Biaxial strain in the (0001) plane as a route to a target mean nearest-neighbour distance in VPt4Ge (P-6m2)

For VPt4Ge (P-6m2), the aim is a mean nearest-neighbour distance of 2.5362 Å, within 0.0030 Å, and the biaxial strain in the (0001) plane needed for it is sought through calculations with PBEsol in VASP. Runs could be performed at -2.4, -1.2, 0, +1.2 and +2.4 % and at no other settings.

At 0 %, the first run yields 2.5490 Å. The value so far was too high. Since stretching a crystal usually moves its atoms apart, the next run moved to -2.4 %, which gave 2.5257 Å. By a linear estimate from the last two runs, the target lies at about -1.3 %. At -1.2 %, the nearest setting available, the value is 2.5366 Å. That result is within the tolerance, and no further runs were needed.